I am looking for a crystal among 12 crystals of two elements whose minimum direct gap is 5.90 eV, give or take 0.20 eV. Each candidate is calculated separately with PBE in GPAW. The crystal structures were relaxed beforehand with LDA.

I start from the mean atomic mass, which is available for all candidates:

```
candidate	mean atomic mass (u)
SiO2 (P4_12_12)	20.0
GaN (zinc blende)	41.9
SiC (P3m1)	20.0
MgO (rock salt)	20.2
ZnSe (zinc blende)	72.2
Sn3N4 (P6_3/m)	58.9
SiO2 (P3_221)	20.0
SiGe (P3m1)	50.4
BN (wurtzite)	12.4
CdSe (wurtzite)	95.7
SnO2 (rutile)	50.2
HfO2 (P3_121)	70.2
```

Earlier results for crystals of two elements show that those with a higher mean atomic mass mostly have a smaller minimum direct gap. This relation guides the choice among the candidates.

The first candidate is SiGe, with a minimum direct gap of 0.53 eV.

Below the target, so next comes BN, whose mean atomic mass is lower at 12.4 u. It gives 8.43 eV.

A linear estimate from the last two results points to a mean atomic mass near 24.6 u. The closest remaining crystal is MgO, at 20.2 u, which gives 5.13 eV.

The value lies below the target, which points to a lower mean atomic mass. The next candidate is SiO2 (P4_12_12), with 20.0 u, and it yields 5.78 eV.

That is within tolerance of the target, so this is the crystal the search was for.